**Finding the pressure that gives Fe2PdPt (Cmmm) a chosen change in volume per atom**

The question here is which pressure brings the change in volume per atom of Fe2PdPt (Cmmm) to −1.76 % within 0.10 %. It is answered with PBEsol calculations in CP2K 2026.2. At settings other than 2, 4, 6 and 8 GPa, no runs could be done.

The first run, at 8 GPa, gives −3.41 %. With the first run at the limit of the range and its value too low, only the settings on the far side were left to try. 4 GPa came next and gave −1.80 %. The result lies close enough to −1.76 % to count as a match, and the search stopped here.